For TiS (NiAs type), runs with PBE in Quantum ESPRESSO were used to locate the strain along [0001] under uniaxial stress that gives a mean nearest-neighbour distance of 2.477 Å ± 0.001 Å. Calculations are available only at the following settings: -1, -0.5, 0, +0.5 and +1 %.

The first run, at 0 %, gives 2.480 Å. As stretching a crystal usually moves its atoms apart, and the value obtained so far was too high, the search continued with -1 %. The result was 2.474 Å.

From the last two points, a linear estimate puts the target at roughly -0.50 %. The nearest setting is -0.5 %, where the result is 2.477 Å. This value lies within the tolerance of the target, and the search stops after three runs.